Which of 13 crystals that contain sulfur has a minimum direct gap of 1.78 eV, within 0.20 eV? The minimum direct gap is calculated for one candidate at a time, with r2SCAN in VASP. The crystal structures had been relaxed with PBEsol before these calculations.

The following table gives the known mean atomic mass of every candidate.

| candidate | mean atomic mass (u) |
|---|---|
| SnSeS (I4_1md) | 77 |
| BaHfS3 (cubic perovskite) | 82 |
| Cd2Hg2SeS3 (P3m1) | 100 |
| Au2S3 (Fdd2) | 98 |
| MgSO4 (Cmcm) | 20 |
| Zn6TeSeS4 (P3m1) | 61 |
| Ba2TaBiS6 (Fm-3m) | 86 |
| HfSnSe2S2 (Cm) | 87 |
| Cd3Se2S (Imm2) | 88 |
| Ge4SnTe4S (R3m) | 95 |
| P2S5 (Fdd2) | 32 |
| BaCSNCl (P2_1/m) | 46 |
| AgSbSO (P3m1) | 69 |

For crystals that contain sulfur, earlier results indicate that a higher mean atomic mass mostly goes with a smaller minimum direct gap, and the choice of candidates is guided by this.

1. The calculation for Cd3Se2S, the first candidate, yields 1.19 eV.
2. This is too low, so a crystal with a lower mean atomic mass is chosen next: BaHfS3, with a mean atomic mass of 82 u. It gives 1.40 eV.
3. From the last two results, a linear estimate places the target near a mean atomic mass of 71 u. AgSbSO, with 69 u, is the nearest candidate left and gives 1.74 eV.

With this value the target of 1.78 eV is met within the tolerance, and this crystal is taken as the one sought.